Using PBE in GPAW, we look for the pressure at which ZnF2 (rutile) has a lattice parameter c of 3.106 Å, give or take 0.003 Å. Calculations are available only at the following settings: 0, 4, 8 and 16 GPa.

The search begins with a run at 0 GPa, which gives 3.172 Å. So far the result is too high, and pressure usually shortens the lattice parameters. The search therefore moves to 4 GPa, on the side that corrects this, and obtains 3.154 Å.

The linear estimate from the last two runs is about 14.7 GPa, so the next run is at 16 GPa, the nearest available setting. It gives 3.106 Å. This meets the target within the tolerance, and the search is complete after three runs.